**Searching crystals of space group C2/m for a target formation energy**

We calculate the formation energy of 10 crystals of space group C2/m with PET-OMAD-S in UPET 0.3.1, one candidate at a time, until one comes within 0.0700 eV/atom of −1.3497 eV/atom.

For reference, the candidates and their volumes per atom from earlier calculations are:

| candidate | volume per atom (Å³) |
|---|---|
| Y6ScInN8 | 13.7 |
| Y6ScAlN8 | 13.2 |
| SiGeSn2 | 27.6 |
| Y6ScGaN8 | 13.3 |
| Ca6MgAu | 33.2 |
| Zr5HfN6 | 11.7 |
| NbW6 | 15.9 |
| Ti2V2CN | 11.4 |
| GeSn2Te4 | 29.7 |
| Nb6CN5 | 10.7 |

The search draws on a trend seen in earlier results for crystals of space group C2/m: a larger volume per atom mostly comes with a higher formation energy. To begin, we calculate Zr5HfN6 and obtain −1.9721 eV/atom. That is too low, so we move to a crystal with a larger volume per atom: NbW6, at 15.9 Å³. It gives −0.0199 eV/atom. A straight line through the last two results puts the target at a volume per atom of about 13.0 Å³. Of the candidates left, Y6ScAlN8 comes nearest with 13.2 Å³, and it gives −1.7376 eV/atom. Going by a straight line through the last two points, the target should sit at a volume per atom of about 13.8 Å³. The best match still available is Y6ScInN8, with 13.7 Å³. Its result is −1.6341 eV/atom. The search ends here without a match. Based on the results so far and the rule that guided the search, the wanted crystal should have a volume per atom between 13.7 Å³ and 15.9 Å³, but none of the untried candidates falls in that range. The closest result came from Y6ScInN8, at −1.6341 eV/atom.